This search finds the strain along [001] under uniaxial stress that gives Mn6ZnGeC2 (P4/mmm) a maximum atomic spin moment of 1.486 μB, within 0.006 μB. Each run is an LDA calculation in the unnamed code. No setting other than 0, +0.5, +1 and +1.5 % can be run.

At 0 %, the first run yields 1.363 μB. Starting from an end of the range gave a value that was too low. All remaining settings lie on one side, and +0.5 % is next. The result is 1.399 μB. A straight line through the two latest results meets the target near +1.71 %, so the next run uses +1.5 % and gives 1.482 μB. This is within the tolerance, so the search ends.